Screening crystals that contain rhodium by formation energy

I searched 10 crystals that contain rhodium for a formation energy of -1.80 eV/atom, allowing 0.05 eV/atom. The calculations were made with PBE+U in VASP, one candidate after another. The following table gives the volume per atom of the candidates, taken from earlier calculations.

<table>
<tr><th>candidate</th><th>structure</th><th>volume per atom (Å³)</th></tr>
<tr><td>SrEu2Rh8B6</td><td>Fmmm</td><td>14.1</td></tr>
<tr><td>MnRh2O4</td><td>spinel</td><td>11.9</td></tr>
<tr><td>Eu4Rh6RuSi6</td><td>Im-3m</td><td>17.8</td></tr>
<tr><td>MnRh3O6</td><td>Cmmm</td><td>11.3</td></tr>
<tr><td>EuAl3GaRh</td><td>Pmma</td><td>19.2</td></tr>
<tr><td>Gd2Rh12As7</td><td>P-3</td><td>16.1</td></tr>
<tr><td>ZnCrRhO4</td><td>P4_322</td><td>11.1</td></tr>
<tr><td>CoRhBO4</td><td>Pnma</td><td>9.7</td></tr>
<tr><td>NdGd2Ga10Rh</td><td>Pmmm</td><td>20.3</td></tr>
<tr><td>Gd2FeRh5C2</td><td>P4/mbm</td><td>14.3</td></tr>
</table>

To choose the next candidate, I relied on earlier results for crystals that contain rhodium: those with a larger volume per atom mostly show a higher formation energy.

1. Starting with MnRh3O6, I obtained a formation energy of -1.37 eV/atom.
2. As the value was too high, I moved to CoRhBO4, whose volume per atom of 9.7 Å³ is smaller. It gave -1.79 eV/atom.

This is the crystal I was looking for, so the search ends here.